Problem: which of 12 crystals that contain silicon has a density of 4.040 g/cm³ within 0.200 g/cm³? The density is calculated one candidate at a time with r2SCAN in VASP.

Values of mean atomic mass, already known for all candidates, are as follows.

| candidate | structure | mean atomic mass (u) |
|---|---|---|
| Hf2Ni3Si4 | Cmce | 71.7 |
| ZrSi2C3 | I-4m2 | 30.6 |
| SiP12O20 | I23 | 21.8 |
| Ag2SiSn | Pmn2_1 | 90.6 |
| TiNbSi4 | F222 | 42.2 |
| Hf2WSiC4 | P3m1 | 77.1 |
| Cd2SiGeAs4 | I-4 | 78.2 |
| Si5Ge7N16 | P1 | 31.2 |
| Ni3IrSi3Ge | Pm | 65.6 |
| Si2Ge3Pb2C | Pm | 87.6 |
| TaMoSi3Ge | Amm2 | 72.3 |
| ZrHfCo4Si4 | P4/mmm | 61.8 |

The choice is guided by earlier results for crystals that contain silicon, in which a higher mean atomic mass was mostly accompanied by a higher density.

1. Si2Ge3Pb2C is calculated first. Its density is 6.388 g/cm³.
2. The value is above the target, which calls for a lower mean atomic mass. Ni3IrSi3Ge, at 65.6 u, gives 8.426 g/cm³.
3. The result for Ni3IrSi3Ge does not follow the rule of thumb and moves away from the target. The mean atomic mass alone does not govern the outcome. The search continues. Since the value lies above the target, SiP12O20 is chosen for its lower mean atomic mass of 21.8 u. It yields 2.700 g/cm³.
4. From a straight line through the two latest results, the mean atomic mass sought is about 32.1 u, so Si5Ge7N16, whose mean atomic mass of 31.2 u is nearest among those remaining, is calculated next. It gives 4.483 g/cm³.
5. A linear estimate gives about 28.9 u for the mean atomic mass required. Among the candidates not yet calculated, ZrSi2C3 is closest at 30.6 u. Its result is 4.143 g/cm³.

This is the crystal sought. The search is complete after five runs.